**Screening crystals that contain magnesium by net spin moment per atom**

The aim is to find, among 13 crystals that contain magnesium, a crystal whose net spin moment per atom is 0.232 μB within 0.040 μB. We use LDA in SIESTA and calculate one candidate at a time.

Earlier calculations give the mean nearest-neighbour distance for every candidate, as listed here.

| candidate | structure | mean nearest-neighbour distance (Å) |
|---|---|---|
| MgCr2S4 | spinel | 2.372 |
| MgMnO2 | R-3m | 2.122 |
| MgCd2NiO4 | P3m1 | 2.005 |
| MgCd3Cu2O6 | P31m | 1.990 |
| MgCrPCl | R3m | 2.479 |
| MgMnTeSe | Pmm2 | 2.571 |
| MgCrO2 | R-3m | 2.059 |
| MgCoO2 | R-3m | 2.064 |
| MgMnTe2 | P3m1 | 2.696 |
| MgNiO2 | R-3m | 2.064 |
| MgZn2CuO4 | P3m1 | 1.935 |
| MgCrPBr | Pmm2 | 2.412 |
| MgCo3O4 | P4/mmm | 2.039 |

The choice is guided by a trend seen in earlier results for crystals that contain magnesium: a larger mean nearest-neighbour distance mostly means a larger net spin moment per atom. The first candidate is MgCd3Cu2O6, and its net spin moment per atom comes out as 0.154 μB. Too low, so we pick a larger mean nearest-neighbour distance. For MgCo3O4, with 2.039 Å, we get 0.891 μB. From the last two results, a linear estimate suggests a mean nearest-neighbour distance of about 1.995 Å. We take MgCd2NiO4, the nearest remaining crystal at 2.005 Å, and get 0.245 μB. This is the crystal we were after, which ends the search after three runs.